Search over thickness of a film with (11-20) faces for a given mean nearest-neighbour distance in Ca2Zn2SeS3 (P3m1)

CHGNet 0.3.0 calculations in the chgnet package are used to find at which thickness of a film with (11-20) faces the mean nearest-neighbour distance of Ca2Zn2SeS3 (P3m1) equals 2.450 Å, within 0.002 Å. Calculations can be carried out only at the following settings: 4.2, 6.3, 8.3 and 10.4 Å.

Starting at 10.4 Å, the result is 2.465 Å. With the first run at the end of the available range and its result too high, all remaining candidates lie on one side. 8.3 Å is tried next and gives 2.453 Å. This moved toward the target without reaching it, so 4.2 Å is tried next and gives 2.428 Å. Between 4.2 Å and 8.3 Å the target is crossed, so a run at 6.3 Å follows, giving 2.449 Å. This is within the tolerance of the target, and the search ends.